### Matching a required band gap within a set of crystals of space group C2/c that contain oxygen

Among 11 crystals of space group C2/c that contain oxygen, one with a band gap of 9.19 eV (within 0.20 eV) is sought. Candidates are calculated one after the other with HSE06@PBE in GPAW. Prior to these calculations, the geometries were relaxed using another method, PBEsol.

The mean atomic mass is already known for every candidate and is listed below.

| candidate | mean atomic mass (u) |
|---|---|
| SiO2 | 20 |
| CsSbO2 | 72 |
| Pb2TeO5 | 78 |
| KSbO2 | 48 |
| Si2SnO6 | 30 |
| MgSe2O5 | 33 |
| Ag2GeO2 | 64 |
| Sn2TeO5 | 56 |
| SiGeO4 | 27 |
| RbSbO2 | 60 |
| CO2 | 15 |

Previous results on crystals of space group C2/c that contain oxygen were used as a guide. For these, a higher mean atomic mass has mostly been accompanied by a smaller band gap.

A first calculation for Ag2GeO2 yields 2.03 eV.

To bring the result up, CO2 was tried, having a lower mean atomic mass of 15 u. It gives 9.26 eV.

This crystal meets the tolerance and is the one that was looked for.